Target: a strain normal to the plane of −1.624 % for Cd2TeSe (Cm), with a tolerance of 0.200 %. We vary the biaxial strain in the (001) plane and calculate each case with PET-OMAD-S in UPET. Any run has to use one of -2, -1, +1 and +2 %. Settings in between are not available.

Starting from +1 %, we obtain −0.853 %. We are too high at the moment. We know that a crystal that is stretched in a plane usually gets thinner across it. That points to +2 %, which gives −1.665 %. This is close enough to −1.624 %, within the tolerance. The search ends after two runs.